### Screening crystals that contain cadmium by minimum direct gap

Which of 13 crystals that contain cadmium has a minimum direct gap of 0.81 eV, within 0.10 eV? The minimum direct gap is calculated with r2SCAN in the unnamed code for one candidate at a time.

The following table gives the known mean atomic mass of every candidate.

```
candidate,structure,mean atomic mass (u)
Be5CdTe6,P31m,77
Cd4HgTe3Se2,R3m,119
CdAg2GeSe4,I-42m,90
Mg2Zn2CdS5,Imm2,45
Cd2SiO4,Pbam,45
CdHg2Te3,C2,149
CdHgTeS,P-4m2,118
ZrCdN2,P3m1,58
Cd5S4O,I-4m2,71
CdAg2SiSe4,I-42m,84
CdCu2SnS4,I-42m,61
InCdAgSe3,Cm,95
CaCdSn2P4,I-4,64
```

Earlier results for crystals that contain cadmium show that those with a higher mean atomic mass mostly have a smaller minimum direct gap. This relation guides the choice among the candidates.

First, CdAg2GeSe4 is calculated. Its minimum direct gap comes out as 0.29 eV. This is too low, so a crystal with a lower mean atomic mass comes next: Cd5S4O, with a mean atomic mass of 71 u. It gives 1.17 eV. By a linear estimate, a mean atomic mass of about 79 u should meet the target. Among the remaining crystals, Be5CdTe6 lies nearest with 77 u. Its result is 2.75 eV. The result for Be5CdTe6 moved away from the target, against the rule of thumb, so the mean atomic mass is not all that counts. The search goes on. Since the value is too high, CdAg2SiSe4 is chosen next for its higher mean atomic mass of 84 u. It yields 0.86 eV. The value matches 0.81 eV within the tolerance, so this is the crystal sought.